At which biaxial strain in the (0001) plane does the minimum direct gap of MgZn4S5 (R3m) reach 2.710 eV, within 0.020 eV? I answer this with r2SCAN calculations in the unnamed code. I can give results for -1.5, 0, +1.5 and +3 % only, since these are the settings at which runs are possible.

I start at 0 %, which gives 2.829 eV. This is above the target, and one run does not show which way to move. A second run at +3 % gives 2.531 eV. The last two runs, joined by a straight line, point to about +1.2 %. I take +1.5 % as the nearest setting and obtain 2.712 eV. With this, the search is done. The result is within the tolerance, and it took three runs.

For reference, here are all of these runs in the order in which I carried them out.

```
strain (%)  minimum direct gap (eV)
0                             2.829
3                             2.531
1.5                           2.712
```